Searching among films with (110) faces for a target minimum direct gap

The aim here is to identify, among 14 films with (110) faces, a crystal whose minimum direct gap equals 1.285 eV within 0.200 eV. Candidates are calculated one after another with r2SCAN in the unnamed plane-wave code.

Earlier calculations provide the mean nearest-neighbour distance for every candidate, as given in the following table.

| candidate | crystal structure | film | mean nearest-neighbour distance (Å) |
|---|---|---|---|
| CdS(110) | zinc blende | 6.2 Å | 2.486 |
| YPO4(110) | I4_1/amd | 9.7 Å | 1.666 |
| YTaO4(110) | C2/c | 9.5 Å | 1.953 |
| SiO2(110) | rutile | 8.9 Å | 1.728 |
| BiAsSe(110) | Pnma | 8.7 Å | 2.618 |
| HgTe(110) | zinc blende | 14.0 Å | 2.777 |
| Pb7Se2S5(110) | C2/m | 8.2 Å | 2.741 |
| BeO(110) | P4_2/mnm | 4.9 Å | 1.535 |
| Cs4TlCl5(110) | I4 | 22.7 Å | 3.291 |
| InSb(110) | zinc blende | 11.6 Å | 2.825 |
| ZrTiO4(110) | C2/m | 7.4 Å | 1.868 |
| SrCaTe2(110) | P4/mmm | 19.4 Å | 3.230 |
| ScInN2(110) | P4/mmm | 9.1 Å | 2.225 |
| MgZn2O3(110) | Cmc2_1 | 9.7 Å | 1.913 |

For films with (110) faces, earlier results suggest that a larger mean nearest-neighbour distance usually accompanies a smaller minimum direct gap, and the candidates are chosen with this in mind. For YTaO4(110), the first candidate, the calculation yields 4.475 eV. The result lies above the target. A candidate with a larger mean nearest-neighbour distance is therefore selected, namely InSb(110), at 2.825 Å, and its calculation yields 0.888 eV. The last two results, joined by a straight line, point to a mean nearest-neighbour distance of about 2.728 Å. This is best matched among the remaining candidates by Pb7Se2S5(110) (2.741 Å), for which the value is 1.470 eV. This crystal thus satisfies the criterion, and the search ends here.